This search looks among 9 crystals of three elements for a formation energy of -0.8915 eV/atom, within 0.0700 eV/atom, calculating one candidate at a time with r2SCAN+rVV10 in the unnamed plane-wave code. The table below lists the mean nearest-neighbour distance of each candidate, taken from earlier calculations.

| candidate | mean nearest-neighbour distance (Å) |
|---|---|
| MgSnO3 (R-3) | 2.033 |
| MoSeS (Cm) | 2.442 |
| Ga2Fe2O5 (P-3m1) | 1.932 |
| AlInO3 (cubic perovskite) | 1.980 |
| Ta4Te5S3 (Cm) | 2.589 |
| TiSiO4 (P6_3mc) | 1.646 |
| MgSn5O6 (Pmm2) | 2.128 |
| AlB2N3 (R32) | 1.526 |
| NbSn3S8 (P-3m1) | 2.525 |

Among crystals of three elements, a larger mean nearest-neighbour distance has mostly gone with a higher formation energy in earlier results. The search uses this as a guide.

First, MgSnO3 is calculated, giving -2.3785 eV/atom. Ta4Te5S3 follows, as its mean nearest-neighbour distance of 2.589 Å is larger and the last result was too low. The result is -0.7230 eV/atom. Using a straight line through the last two results, the target mean nearest-neighbour distance is about 2.532 Å. Among the remaining candidates NbSn3S8 is closest, at 2.525 Å, and yields -0.7003 eV/atom. Against the rule of thumb, NbSn3S8 lies further from the target, which shows that mean nearest-neighbour distance alone does not decide. The search continues. Since the result is too high, MoSeS is chosen for its smaller mean nearest-neighbour distance (2.442 Å). It gives -0.9094 eV/atom. That value lies within the tolerance, and the search among crystals ends here after four runs.